# Search among point defects in crystals that contain silicon for a target substitution energy

The question was which of 16 point defects in crystals that contain silicon came to a substitution energy of 1.12 eV, within 0.20 eV. Candidates were calculated one after the other with PBEsol in VASP 6.6.1. The table below records the change in volume per atom of the candidates, taken from earlier calculations.

| candidate | crystal structure | defect | change in volume (%) |
|---|---|---|---|
| Si3SnC4 | P-43m | Al-doped, cell of 32 atoms | −1.739 |
| SiC | Pmm2 | N-doped, cell of 48 atoms | 1.389 |
| NbSi2 | P6_422 | Ta-doped, cell of 27 atoms | −0.037 |
| NbSiC2 | R3m | Bi-doped, cell of 28 atoms | 4.446 |
| Hf2MoSiC4 | P3m1 | Sb-doped, cell of 32 atoms | 0.140 |
| W3Si5Ge | Cm | In-doped, cell of 27 atoms | 2.325 |
| Si7Ge | R-3m | As-doped, +0.8% biaxial strain in the (0001) plane, cell of 32 atoms | 0.159 |
| Mg2SiSnN4 | C2 | Al-doped, cell of 32 atoms | 1.371 |
| Pt2Si | I4/mmm | Al-doped, cell of 24 atoms | 0.267 |
| Si3GeSn | Cm | Bi-doped, cell of 30 atoms | 0.660 |
| Ti3Si3N8 | P-6 | Sb-doped, cell of 28 atoms | 1.987 |
| VSiC2 | R3m | Sc-doped, cell of 28 atoms | 2.307 |
| NaAlSi | P4/nmm | Fe-doped, +0.75% biaxial strain in the (001) plane, cell of 24 atoms | −0.454 |
| Mo5SiB2 | I4/mcm | Ge-doped, cell of 32 atoms | 0.515 |
| MoSiC2 | P-4m2 | Al-doped, cell of 32 atoms | −0.431 |
| TiSiC2 | P3m1 | As-doped, cell of 36 atoms | 2.847 |

The next candidate was chosen using earlier results for point defects in crystals that contain silicon, in which a larger change in volume per atom mostly came with a higher substitution energy.

First candidate: Bi-doped NbSiC2. Its substitution energy came out as 3.16 eV.

Above target, so the search went to In-doped W3Si5Ge, whose change in volume per atom of 2.325 % is smaller. Result: 2.32 eV.

The last two results, joined by a straight line, placed the target near a change in volume per atom of −0.705 %. The nearest candidate left, Fe-doped NaAlSi at −0.454 %, was run next and gave 0.58 eV.

A linear estimate gave a change in volume per atom of about 0.408 % for the target. Among the remaining crystals, Ge-doped Mo5SiB2 (0.515 %) came nearest. It gave 0.87 eV.

A straight line through the last two results put the target at a change in volume per atom of about 1.350 %. Of those left, Al-doped Mg2SiSnN4 came nearest (1.371 %) and gave 2.26 eV.

Fitting a straight line to the last two results pointed to a change in volume per atom of about 0.669 %. Next was Bi-doped Si3GeSn, with 0.660 %, the nearest available. Result: 1.09 eV.

The value fell within the tolerance, so the search ended with this crystal.